At which biaxial strain in the (0001) plane does the density of BaSb2O6 (P-31m) reach 5.454 g/cm³, within 0.006 g/cm³? Calculations with CHGNet 0.3.0 in the chgnet package answer this. Values are available at -1.2, 0, +1.2 and +2.4 %. Other settings have no entries.

We start at +1.2 %. This gives 5.380 g/cm³. The current value is too low. The next setting is 0 %, because stretching a crystal usually lowers its density. The result is 5.418 g/cm³.

A linear estimate from the last two runs gives about -1.1 %. We run at the nearest setting, -1.2 %, and get 5.453 g/cm³. This is within the tolerance. The search ends here.